At which biaxial strain in the (0001) plane does the strain normal to the plane of CaCuP (P6_3/mmc) come to -0.34 %, within 0.07 %? Calculations with r2SCAN, run in VASP 6.6.1, are used to find out. Results can only be obtained for -1, -0.5, +0.5 and +1 %.

Starting at -0.5 %, the result is 0.38 %.

At this stage the result is too high. It is known that a crystal that is stretched in a plane usually gets thinner across it, so the search moved to +0.5 %, which gave -0.35 %.

This lies within the tolerance, so the search ends here.

By interpolation, a value of exactly -0.34 % corresponds to about +0.486 %.